The target was a density of 4.594 g/cm³ for AlGa2As3 (P-4m2), within 0.010 g/cm³, reached by varying the biaxial strain in the (110) plane. The calculations used PET-MAD-S 1.6 in UPET 0.3.1. Runs were possible only at 0, +1.5, +3 and +4.5 %.

A first calculation at 0 % returned 4.736 g/cm³. It is known that stretching a crystal usually lowers its density. Because the current value was too high, +3 % was chosen next. It gave 4.592 g/cm³. This was within the tolerance, and the search for 4.594 g/cm³ ended after two runs. The runs, interpolated, gave about +2.96 % as the setting for exactly 4.594 g/cm³.